This entry determines the biaxial strain in the (0001) plane at which Al2AsP (R3m) attains a density of 3.011 g/cm³, within a tolerance of 0.010 g/cm³. The calculations use PBEsol and were run in VASP. The available settings are restricted to -2.4, -1.2, 0, +1.2 and +2.4 %, and no intermediate values can be computed.

At -2.4 %, the starting point, the result is 3.174 g/cm³.

The value obtained so far is too high. Since stretching a crystal usually lowers its density, the next run is made at 0 %, which gives 3.064 g/cm³.

According to a straight line through the last two points, the target lies at about +1.2 %. Of the available settings, +1.2 % is nearest. It yields 3.012 g/cm³.

It agrees with the target of 3.011 g/cm³ within the tolerance, which concludes the search.